It is to be determined at which strain along [11-20] under uniaxial stress the transverse strain of RuMo (WC type) reaches 0.335 %, within 0.060 %. This is answered by calculations with PBEsol in VASP 6.6.1. Runs are restricted to the settings -2, -1, +1 and +2 %.

A first calculation at +1 % yields -0.333 %. Because a crystal that is stretched in one direction usually shrinks across it and the current value is too low, -2 % is chosen for the next run. It yields 0.628 %. A linear estimate places the target at about -1.1 %. Since -1 % is the nearest setting available, the next run is made there, with a result of 0.321 %. With this result inside the tolerance, the search is complete after three runs.